Tuning the volume per atom of TiNbAl2Co4 (P-4m2) by biaxial strain in the (001) plane

The aim is to find the biaxial strain in the (001) plane at which the volume per atom of TiNbAl2Co4 (P-4m2) reaches 13.062 Å³, within 0.010 Å³. This is determined with PET-OMat-S calculations in UPET 0.3.1. Runs are available at -1, -0.5, 0, +0.5 and +1 % and at no intermediate or further settings.

The first run, at 0 %, gives 12.929 Å³.

So far the result is too low. From physics, stretching a crystal usually gives it more volume. Accordingly, +0.5 % was run next, and it gave 12.993 Å³.

A linear estimate based on the last two runs gives +1.04 %. This is rounded to the nearest available setting, +1 %, which gives 13.056 Å³.

This is within the tolerance, so the search ends after three runs.